# Finding the biaxial strain in the (001) plane that gives NiAuSn8 (C222) a chosen volume per atom

Our target is a volume per atom of 23.81 Å³ for NiAuSn8 (C222), with a tolerance of 0.04 Å³. The setting we vary is the biaxial strain in the (001) plane, and each run uses PBEsol in VASP. Runs are limited to 0, +1, +2 and +3 %, and no other setting can be chosen.

At 0 %, the first calculation gives 23.50 Å³. So far the result is too low, and stretching a crystal usually gives it more volume. The search therefore moves to +1 %, on the side that corrects this, and obtains 23.83 Å³. This meets the target within the tolerance, and the search is complete after two runs. Interpolating between the runs, the value would be exactly 23.81 Å³ at about +0.94 %.